A search among crystals that contain phosphorus for a prescribed minimum optical phonon frequency

For 12 crystals that contain phosphorus, the minimum optical phonon frequency is computed candidate by candidate with PBE in CP2K until one reaches 96 cm⁻¹ within 4 cm⁻¹. The volume per atom of the candidates, known from previous calculations, is listed below.

```
candidate  structure  volume per atom (Å³)
Hf2PC          P-3m1                 15.05
In5As2P3       I-4m2                 27.93
In2SbP           R3m                 31.65
GaInSbP         P3m1                 28.38
AlB2AsP2       I-4m2                 15.34
Al2AsP         P-4m2                 22.20
Al4SbAsP2       Pmm2                 23.67
B3AsPN          P3m1                 10.57
CaZnPI           R3m                 29.47
Al2PN           P3m1                 15.29
In4SbAs2P      I-42m                 30.63
In3As2P         Imm2                 28.81
```

Candidates are ordered using a trend found earlier for crystals that contain phosphorus, in which a larger volume per atom mostly goes with a lower minimum optical phonon frequency.

The first candidate, B3AsPN, gives a minimum optical phonon frequency of 152 cm⁻¹.

The next candidate, Al2AsP, has a larger volume per atom of 22.20 Å³, chosen because the last result was too high. Its result is 123 cm⁻¹.

This is above the target, so the next candidate has a larger volume per atom: In5As2P3, with a volume per atom of 27.93 Å³. It gives 44 cm⁻¹.

A linear estimate in volume per atom gives about 24.16 Å³. The best match left is Al4SbAsP2 (23.67 Å³), with 73 cm⁻¹.

Over four runs, the search yields no match. A volume per atom between 22.20 Å³ and 23.67 Å³ is indicated for the sought crystal by the data obtained and by the search rule. Among the untried candidates, none lies within these bounds. Al4SbAsP2 gives the closest result, 73 cm⁻¹.